## Finding a crystal with the wanted maximum zone-centre phonon frequency without LO shift among crystals of space group R3m

This page records a search among 9 crystals of space group R3m for a maximum zone-centre phonon frequency without LO shift of 419.5 cm⁻¹ (tolerance 20.0 cm⁻¹). Calculations were done one by one with PBEsol in CP2K. I collected the volume per atom of the candidates from earlier calculations in this table:

```
candidate  volume per atom (Å³)
KBrO3                     16.96
GePbTeS                   26.87
ZnCd4Te5                  33.55
Al2CS                     15.45
SnPbPCl                   27.28
GaTlAsP                   25.33
Al2AsP                    22.10
Si3Ge                     21.06
GeSnTeS                   26.08
```

I chose the next candidate using a trend from earlier results for crystals of space group R3m: where the volume per atom is larger, the maximum zone-centre phonon frequency without LO shift is mostly lower. For KBrO3, the first one I calculated, the maximum zone-centre phonon frequency without LO shift is 741.2 cm⁻¹. That is too high, so next is a crystal with a larger volume per atom: GaTlAsP, with 25.33 Å³. It gives 328.5 cm⁻¹. The linear estimate from the last two points gives a volume per atom of about 23.48 Å³. Of the remaining crystals, Al2AsP comes closest at 22.10 Å³, with 415.0 cm⁻¹. That is close enough to 419.5 cm⁻¹, so the search ends with this crystal.